We seek, among 10 crystals that contain niobium, a crystal whose density is 4.0 g/cm³, to within 0.2 g/cm³. Candidates are calculated one after another with PBEsol in VASP. The mean atomic mass of every candidate is already known. The table lists it.

```
candidate           structure  mean atomic mass (u)
Nb3V                     Pmma                  82.4
BaNaNbSnO6              F-43m                  46.8
TaNbC2                 P4/mmm                  74.5
Li3NbO4                 I-43m                  22.2
CsNbO3       cubic perovskite                  54.8
TiTa3Nb4C4               P3m1                  84.2
TaNb3Bi2As2              Pmm2                 128.4
Ti2NbMoN4              P4/mmm                  42.6
TaNbO5                   Amm2                  50.6
Nb2MnCo3             P6_3/mmc                  69.6
```

Earlier work on crystals that contain niobium shows a common tendency. Those with the higher mean atomic mass mostly also have the higher density. The next candidate is chosen with this in mind.

A first calculation for Nb3V gives a density of 8.3 g/cm³. The next candidate, Li3NbO4, has a lower mean atomic mass of 22.2 u, since the last result was too high. It gives 4.0 g/cm³. The result falls within the tolerance around the target. This crystal is therefore the one looked for, found after two runs.